**A screen of crystals that contain indium by maximum zone-centre phonon frequency without LO shift**

To find a crystal with a maximum zone-centre phonon frequency without LO shift of 309.78 cm⁻¹ within 10.00 cm⁻¹ among 10 crystals that contain indium, candidates are calculated one after another with MACE-MPA-0 in MACE 0.3.16. Earlier calculations provide the volume per atom of all candidates, as summarized below.

| candidate | structure | volume per atom (Å³) |
|---|---|---|
| In2AsP | P-4m2 | 28.1 |
| In3AuSn | Cm | 25.5 |
| InTl2CuCl6 | P-3m1 | 29.0 |
| GaIn2As2P | Cm | 26.6 |
| Y4ScInN6 | P-6m2 | 16.3 |
| InAu2BiO4 | P-3m1 | 17.1 |
| GaInS2 | I222 | 24.3 |
| In3CuAg2Au9 | P3m1 | 21.0 |
| LiInO2 | P-6m2 | 12.8 |
| InPb2N | P6_3/mmc | 24.4 |

Within crystals that contain indium, those with a larger volume per atom have mostly shown a lower maximum zone-centre phonon frequency without LO shift in earlier results, and the selection follows this rule. Calculation starts with InTl2CuCl6, whose maximum zone-centre phonon frequency without LO shift comes out at 254.72 cm⁻¹. This is too low, so a crystal with a smaller volume per atom is next: GaIn2As2P, with 26.6 Å³. It gives 322.62 cm⁻¹. Following a straight line through the two latest results, the target lies at a volume per atom near 27.1 Å³, so In2AsP (28.1 Å³), the nearest remaining candidate, is tried and gives 287.95 cm⁻¹. The results so far, read with the rule that directed the search, narrow the volume per atom of the wanted crystal to the range from 26.6 Å³ to 28.1 Å³. No candidate not yet computed falls within it, so the search ends here after three runs. The best approach to the target of 309.78 cm⁻¹ was 322.62 cm⁻¹, obtained for GaIn2As2P.